### Determination of the biaxial strain in the (10-10) plane at which CuH (wurtzite) attains a prescribed volume per atom

For CuH (wurtzite), the biaxial strain in the (10-10) plane is sought at which the volume per atom amounts to 7.73 Å³, with a tolerance of 0.01 Å³. Calculations with PBEsol in GPAW serve to find it. The settings open to calculation are restricted to -2, -1, 0, +1 and +2 %.

The search is begun at +2 %, where 7.92 Å³ is obtained.

The value obtained so far is too high. Since stretching a crystal usually gives it more volume, the next run is made at +1 %, which gives 7.85 Å³.

If the last two runs are joined by a straight line, the target is reached at about -0.7 %. The nearest setting that can be used is -1 %, where the value is 7.73 Å³.

With this result the target of 7.73 Å³ is reached within the tolerance, and the search is ended.